## A crystal with the wanted mean nearest-neighbour distance among crystals that contain silicon

Among 14 crystals that contain silicon, I'm looking for one whose mean nearest-neighbour distance comes to 1.6681 Å, within 0.0400 Å. Method: AM05 in VASP, one candidate per run.

Known mean atomic mass for all candidates:

| candidate | mean atomic mass (u) |
|---|---|
| SnSiO4 (Pnc2) | 35 |
| CaCu2Si2 (I4/mmm) | 45 |
| Pd3PtSi8 (Pm-3m) | 62 |
| SiGeO4 (P2_1) | 27 |
| HfSiC2 (P-4m2) | 58 |
| TaPtSi2 (P4/mmm) | 108 |
| CrSi (P6_3/mmc) | 40 |
| V6SiGe (Pm-3) | 51 |
| TaWMo2Si8 (I-4m2) | 65 |
| HfMoSi (P-62m) | 101 |
| ZrNi2Si2 (I4/mmm) | 53 |
| IrRuSi4 (P4/mmm) | 68 |
| SrSiAs (R3) | 64 |
| SrSiSb (R3) | 79 |

Guide for the choice: in earlier results for crystals that contain silicon, those with a higher mean atomic mass mostly also have a larger mean nearest-neighbour distance. Starting with Pd3PtSi8, the calculated mean nearest-neighbour distance is 2.4846 Å. The result is above the target, so the next candidate should have a lower mean atomic mass. SnSiO4 has 35 u and comes out at 1.7936 Å. A linear estimate from the two most recent results suggests a mean atomic mass of approximately 30 u. The nearest remaining candidate is SiGeO4, with 27 u, which yields 1.6718 Å. This result fits, so this crystal is the answer and the search ends.